# Tuning the Fermi velocity of Pt (hcp) by biaxial strain in the (0001) plane

Using SIESTA with PBEsol, I looked for the biaxial strain in the (0001) plane at which the Fermi velocity of Pt (hcp) came to 3.0 ×10⁵ m/s, allowing a deviation of 0.1 ×10⁵ m/s. Runs were possible at 0, +1.5, +3 and +4.5 % and at no other settings.

The first run, at 0 %, gave 3.7 ×10⁵ m/s.

The result from the first run, made at an end setting, was too high. Because no setting existed past that end, the search could only continue in one direction, and +3 % gave 3.0 ×10⁵ m/s. The result was within the tolerance, which ended the search after two runs.